**Picking a crystal by electron affinity among films that contain arsenic**

The question is which of 12 films that contain arsenic has an electron affinity of 3.64 eV, within 0.04 eV. I calculated the electron affinity with PBE in Quantum ESPRESSO, one candidate at a time. These are the band gap values from earlier calculations, one per candidate:

| candidate | crystal structure | film | band gap (eV) |
|---|---|---|---|
| AlIn4As4P(11-20) | R3m | 8.6 Å | 1.03 |
| Al2GaIn2As5(11-20) | R3m | 6.3 Å | 0.47 |
| Al5SbAs3P(11-20) | R3m | 8.2 Å | 0.96 |
| Al4InAs2P3(11-20) | R3m | 4.0 Å | 2.08 |
| Al3In2Sb4As(11-20) | R3m | 8.9 Å | 0.87 |
| Al4SbAs3(010) | Cm | 4.1 Å | 1.78 |
| Al5As2P3(100) | Imm2 | 5.9 Å | 0.33 |
| Ga2AsN(11-20) | P3m1 | 7.3 Å | 0.56 |
| GaAlAs2(11-20) | – | 10 Å, As at the surface | 0.84 |
| Al4GaAs5(11-20) | R3m | 8.1 Å | 1.13 |
| In4AsP2N(11-20) | R3m | 8.2 Å | 0.73 |
| AlGa2As3(11-20) | P3m1 | 4.1 Å | 1.72 |

For films that contain arsenic, earlier results suggest that those with a larger band gap mostly have a smaller electron affinity. That helps narrow down which candidate to try.

I started with Al4GaAs5(11-20), which gives 4.14 eV. Since the result is above the target, I picked a crystal with a larger band gap, AlGa2As3(11-20) with 1.72 eV, and got 3.63 eV. This one meets the target of 3.64 eV, so the search ends here after two runs.